A search among films that contain cobalt for a given maximum atomic spin moment

Using r2SCAN in VASP 6.6.1, we calculate the maximum atomic spin moment of 10 films that contain cobalt one by one until one reaches 2.3 μB within 0.1 μB. The crystal structures stem from an earlier PBE relaxation. Earlier calculations give the density of states near the Fermi level of each candidate, as the table lists.

```
candidate,crystal structure,film,DOS within 0.2 eV of the Fermi level (states/eV per atom)
Co2Ir(11-20),CdI2 type,6.6 Å,0.970
CoNiPt2(110),Pmmm,4.4 Å,1.047
CaCo2As2(101),I4/mmm,3.7 Å,0.632
FeCoNi2(110),Pmm2,4.1 Å,0.826
Co5Ru(001),P2/m,6.2 Å,1.034
Co3Ni2RhIr2(100),–,"10 Å, Rh at the surface",0.993
Al2Co3Ge(100),–,"8 Å, Ge at the surface",0.570
CoSe2(001),Pa-3,11.7 Å,0.244
CoAuSe4(010),P2_1/c,12.0 Å,0.449
AlCo3Ni2Ir2(100),–,"10 Å, Al at the surface",0.925
```

The search draws on earlier results for films that contain cobalt, in which the maximum atomic spin moment is mostly larger where the density of states near the Fermi level is higher.

The search starts with Co5Ru(001) and yields 2.0 μB.

The result falls short of the target. We therefore pick CoNiPt2(110), whose density of states near the Fermi level is higher at 1.047 states/eV per atom, and obtain 2.3 μB.

This crystal meets 2.3 μB, and the search concludes.